Adjusting the volume per atom of AlGa5N6 (P3m1) by varying the biaxial strain in the (10-10) plane

For AlGa5N6 (P3m1), the biaxial strain in the (10-10) plane is to be found at which the volume per atom comes to 10.86 Å³ ± 0.03 Å³. Each setting is calculated with r2SCAN in the unnamed plane-wave code. The possible settings for a run are limited to -3.6, -2.4, -1.2 and 0 %, so the answer has to be found among these values.

We begin at 0 %, which yields 11.21 Å³.

Because stretching a crystal usually gives it more volume, a result that is too high tells us which side to search next. The protocol takes −1.2 % and obtains 11.03 Å³.

A straight line through the last two runs reaches the target at about −2.3 %. The nearest available setting is −2.4 %, which gives 10.85 Å³.

The deviation from the target is now within the tolerance. The search therefore ends after three runs.